For HfSnS4 (P3m1), the share of S replaced by Se that gives a band gap of 0.791 eV, within 0.030 eV, is sought here with PBE+D3(BJ) in the unnamed plane-wave code. The accessible settings are limited to 0, 37.5, 50, 87.5 and 100 %, and no intermediate values can be run.

The first run, at 50 %, gives 0.624 eV.

Too low so far. With only one run the direction is unknown, so 37.5 % is tried next and gives 0.770 eV.

Here the result falls within the tolerance, which concludes the search.